## Locating the thickness of a film with (11-20) faces at which MgZnSeS (P3m1) reaches a set minimum direct gap

At which thickness of a film with (11-20) faces does the minimum direct gap of MgZnSeS (P3m1) reach 2.67 eV, within 0.03 eV? We answer this with PBE calculations in VASP. Only the settings 4, 6.1, 8.1 and 10.1 Å can be computed, and the search is restricted to them.

We start at 10.1 Å and obtain 2.44 eV. Run one was made at the edge of the available settings. Its value was too low, which leaves settings on one side only. Setting 6.1 Å comes next and gives 2.67 eV. This is within the tolerance, so the search stops here.